**Finding the biaxial strain in the (100) plane that gives CsClO3 (Pmn2_1) its wanted density**

Which biaxial strain in the (100) plane gives CsClO3 (Pmn2_1) a density of 3.33 g/cm³, within 0.01 g/cm³, is the question here, and calculations with PBE in VASP settle it. Runs are available at 0, +1.5, +3 and +4.5 % and at no other settings.

Starting at 0 %, we find 3.37 g/cm³. The current result is too high, and stretching a crystal usually lowers its density. The next run therefore uses +1.5 % and yields 3.31 g/cm³. The neighbouring settings 0 % and +1.5 % give results on either side of 3.33 g/cm³, but neither falls within the tolerance. The closer of the two is +1.5 %, with 3.31 g/cm³. A straight line between the two results reaches the target at about +1.0 %.